Finding a crystal with the wanted minimum direct gap among crystals of four elements

Which of 12 crystals of four elements has a minimum direct gap of 2.16 eV, within 0.07 eV? We calculate the minimum direct gap one candidate at a time with optB86b-vdW in VASP. The geometries come from an earlier relaxation with PBE+D3(BJ).

For every candidate, the mean atomic mass is known in advance. Here they are:

```
candidate,structure,mean atomic mass (u)
MgAu2SiS4,Pmn2_1,71.82
WMoSe2S2,Pm,83.64
ZrHf3Se2S6,Pm,81.42
Al4Te2SeS,P3m1,59.27
GaInTeSe,Cm,97.78
RbNaCl2O8,R3m,25.61
WMoSe3S,P3m1,91.46
TiSn2Se3S3,P3m1,68.71
YBiSe2S,R3m,97.58
W2MoSe2S4,Cm,83.31
ZnCdSn2O4,P4/nmm,59.90
RbNaBr2O8,R3m,33.02
```

In earlier results for crystals of four elements, the ones whose mean atomic mass is higher mostly have a minimum direct gap that is smaller, so the mean atomic mass is a useful guide here.

We start with TiSn2Se3S3, which gives a minimum direct gap of 0.32 eV.

Too low a value calls for a lower mean atomic mass. The candidate RbNaBr2O8, with 33.02 u, is calculated next and gives 2.14 eV.

So this is the one, and no further candidates need checking.